MgS (wurtzite): setting the band gap by thickness of a film with (11-20) faces

The question is which thickness of a film with (11-20) faces brings the band gap of MgS (wurtzite) to 4.515 eV, within 0.006 eV. Calculations with HSE06 in VASP answer it. Runs are possible only at 6, 10.1, 14.1 and 18.1 Å.

The search starts at 18.1 Å. The result is 4.528 eV. The first setting lay at the edge of the range. The resulting value was too high. The search could only continue in one direction. It continued with 14.1 Å. The value there is 4.527 eV. Right direction, too small a step. The next setting is 10.1 Å. It yields 4.513 eV. The result lies within the tolerance. No further runs are needed.